**Finding the share of Y replaced by Lu that gives YCd (CsCl type) a chosen lattice parameter c**

Using PET-OMat-S in UPET 0.3.1, we vary the share of Y replaced by Lu for YCd (CsCl type) until its lattice parameter c comes to 6.359 Å, within 0.007 Å. Runs are possible only at the following settings: 0, 33.3, 66.7 and 100 %.

At 66.7 %, the first result is 6.411 Å. Too high so far, and with one point the direction is unknown. The run at 33.3 % gives 6.454 Å.

The result moved further from the target. Going the other way, to 100 %, gives 6.360 Å. This result is close enough to 6.359 Å, so we stop here.

All of the runs mentioned so far are collected below in the order they were made.

| share replaced (%) | c (Å) |
|---|---|
| 66.7 | 6.411 |
| 33.3 | 6.454 |
| 100 | 6.360 |